Search among crystals of space group R3m for a wanted band gap

This search went through 10 crystals of space group R3m to find one with a band gap of 1.0 eV, within 0.1 eV, with the band gap obtained for each candidate in turn from HSE06 calculations in the unnamed code. The geometries came from an earlier relaxation with PBEsol.

Before the search, the mean atomic mass of every candidate was already known. The values are listed here.

| candidate | mean atomic mass (u) |
|---|---|
| Zn5Se2S3 | 58 |
| ZnCdTeSe | 96 |
| GaIn4As5 | 90 |
| LaYO2F2 | 50 |
| Zn5Hg2Te6S | 109 |
| Fe3PO7 | 28 |
| Y2AlGaN4 | 41 |
| Ge4Te3Se | 94 |
| Ge4PbC5 | 56 |
| In5SbAs3P | 95 |

Among crystals of space group R3m, earlier results indicated that the band gap was mostly smaller where the mean atomic mass was higher. The search was guided by this.

1. Fe3PO7 was taken first, and its band gap came out at 3.2 eV.
2. That was too high, so a crystal with a higher mean atomic mass came next: Zn5Se2S3, whose mean atomic mass was 58 u. It gave 2.7 eV.
3. Because the last result was too high, GaIn4As5, with a higher mean atomic mass of 90 u, was calculated next and gave 0.4 eV.

The search was closed after three runs without a result. Judging by the computed values and the rule used to choose candidates, the wanted mean atomic mass lay between 58 u and 90 u. None of the untried candidates had a mean atomic mass in that interval. GaIn4As5's value of 0.4 eV was the closest one reached.